Which of 9 crystals that contain aluminium comes to a minimum direct gap of 3.00 eV, within 0.10 eV, is found by calculating the candidates one after another with HSE06@PBE in GPAW 26.7.0. Before these calculations, each structure was relaxed with another method, r2SCAN.

The mean atomic mass of every candidate is already known and is listed in the table below.

| candidate | structure | mean atomic mass (u) |
|---|---|---|
| Al2AsP | P-4m2 | 39.96 |
| AlBiO3 | R3m | 56.79 |
| AlGa7N8 | Cm | 39.19 |
| AlGa3InAs4P | Cm | 68.16 |
| GaAlP2 | P-4m2 | 39.66 |
| Y3Al2BN6 | P3m1 | 34.63 |
| LaAl2Bi5O12 | Cm | 71.49 |
| AlInTl2Se4 | I-42m | 108.31 |
| AlP | zinc blende | 28.98 |

Previous results for crystals that contain aluminium point to a pattern. Those with a higher mean atomic mass tend to have a smaller minimum direct gap, and this pattern steers the search.

We start with Al2AsP. Its minimum direct gap is 2.15 eV.

Since the value falls short, the search moves to AlP, whose mean atomic mass of 28.98 u is lower. It gives 4.14 eV.

A linear estimate from the two latest results suggests a mean atomic mass of roughly 35.27 u. Among those not yet tried, Y3Al2BN6 is nearest, with 34.63 u. Its result is 2.96 eV.

This result is within the tolerance, and so this crystal is the answer to the search.